Which biaxial strain in the (010) plane gives Pt4SiGe3 (Pm) the volume per atom we want?

Calculations with MACE-MPA-0, run in MACE 0.3.16, are used here to find the biaxial strain in the (010) plane that brings the volume per atom of Pt4SiGe3 (Pm) to 16.406 Å³ within 0.009 Å³. The search is confined to -1, -0.5, 0, +0.5 and +1 %, as these are the only settings at which runs can be made.

To begin with, a calculation at +1 % yields 16.447 Å³. It is well established that stretching a crystal usually gives it more volume. Given that the current value is too high, +0.5 % is the natural next choice, and it yields 16.402 Å³. With that, the target of 16.406 Å³ is met within the tolerance after two runs. Strictly, interpolation between the runs suggests 16.406 Å³ is hit at about +0.544 %.